**A search through crystals of three elements for a specific maximum zone-centre phonon frequency without LO shift**

Out of 12 crystals of three elements, the goal is one with a maximum zone-centre phonon frequency without LO shift of 189.1 cm⁻¹, within 20.0 cm⁻¹. Candidates are calculated one after another with PBEsol in the unnamed plane-wave code.

Here are the volumes per atom of the candidates, taken from calculations done before:

```
candidate	structure	volume per atom (Å³)
ZrTi4N5	C2/m	9.83
Hg5TeSe4	I-4m2	29.94
Cu2SnTe3	Imm2	27.96
PbSnS2	R-3m	24.66
CoCuSi2	Pmc2_1	12.16
In2PN	Pmc2_1	19.93
Ti4MoN5	C2/m	9.39
In3BN4	P-43m	12.39
Bi2SeO2	I4/mmm	18.24
AgBiF4	Cmmm	18.05
Hf2TaSi2	P4/mbm	16.80
CuRuMo2	P4mm	13.96
```

A rule of thumb from earlier work on crystals of three elements: where the volume per atom is larger, the maximum zone-centre phonon frequency without LO shift is mostly lower. This guides the choice here. First up is PbSnS2, with a maximum zone-centre phonon frequency without LO shift of 227.3 cm⁻¹. We are above the target, so I chose Cu2SnTe3, which has a larger volume per atom (27.96 Å³). The calculation gives 184.2 cm⁻¹. So this crystal is the one, found after two runs.